The search covers 12 films that contain iron, with a target surface energy of 1.856 J/m² and a tolerance of 0.040 J/m². The surface energy of one candidate at a time is calculated with CHGNet 0.3.0 in the chgnet package.

Values of mean nearest-neighbour distance for all candidates are available from previous calculations:

```
candidate      crystal structure    film  mean nearest-neighbour distance (Å)
FeB(001)                    Pnma   4.0 Å                               1.8913
CeFeSi(100)               P4/nmm  10.0 Å                               2.4692
FeGe(10-10)               P6/mmm  10.0 Å                               2.4079
FePd(110)                 P4/mmm   3.8 Å                               2.5268
AlFe(110)              CsCl type   6.2 Å                               2.4859
MnFeCoNi(110)               P4mm   4.1 Å                               2.3633
FeCoPt(11-20)               P3m1   6.6 Å                               2.4522
Fe3Co2(0001)                R-3m  12.3 Å                               2.3890
HfFeGe(10-10)              P-62m  11.2 Å                               2.5438
BaFe2As2(101)             I4/mmm   3.8 Å                               2.5900
FePd3(111)            Cu3Au type  11.0 Å                               2.6498
FeSb2(001)                  Pnnm   4.7 Å                               2.4642
```

In earlier results for films that contain iron, the surface energy is mostly lower when the mean nearest-neighbour distance is larger. This relation is used to select the next candidate.

For AlFe(110), the first candidate, the surface energy comes out as 1.319 J/m².

With the result too low, the search turns to a smaller mean nearest-neighbour distance. MnFeCoNi(110), with 2.3633 Å, gives 1.245 J/m².

Contrary to expectation, MnFeCoNi(110) gave a result further from the target, so the mean nearest-neighbour distance is not the sole determinant. The search proceeds. Since the value falls short of the target, a crystal with a smaller mean nearest-neighbour distance is chosen next. This is FeB(001), at 1.8913 Å, which gives 1.869 J/m².

This crystal therefore meets the criterion, and the search stops after three runs.